The volume per atom of Pt2Se3S (P3m1) depends on the share of Se replaced by Te. Target: 19.95 Å³, tolerance 0.10 Å³. Each run is a PBE+D3(BJ) calculation in GPAW. The calculations cover 0, 33.3, 66.7 and 100 %. No other settings are available.

Run 1 at 100 % gives 21.97 Å³.

Too high on the first run, which used an end setting. The remaining settings all lie on one side. Next: 33.3 %. Result: 19.99 Å³.

The target was 19.95 Å³. This result is within the tolerance, so the search stops.